Which of these 11 sheets that contain nitrogen reaches a minimum direct gap of 0.59 eV, to within 0.07 eV? Candidates were calculated one by one, PBE in GPAW. Each candidate already has a calculated mean nearest-neighbour distance from earlier work. These are the values:

| candidate | mean nearest-neighbour distance (Å) |
|---|---|
| Ga3P2N | 2.0251 |
| TiBrN | 2.2157 |
| Ti2BrN2Cl | 2.2474 |
| ZrHfI2N2 | 2.4603 |
| Hf2BrN2Cl | 2.3654 |
| Zn2BrN | 2.1043 |
| Zr2BrN2Cl | 2.3754 |
| Hf2IBrN2 | 2.4341 |
| ZrHfN2Cl2 | 2.3419 |
| ZrHfBr2N2 | 2.3982 |
| Zn2NCl | 2.0664 |

Earlier results for sheets that contain nitrogen show that those with a larger mean nearest-neighbour distance mostly have a larger minimum direct gap. That guides the choice here.

I started with Zn2NCl. Result: 0.48 eV. That is below target. Next is Zn2BrN, with a larger mean nearest-neighbour distance of 2.1043 Å. Result: 0.61 eV. This crystal meets the target within the tolerance. Total: two runs.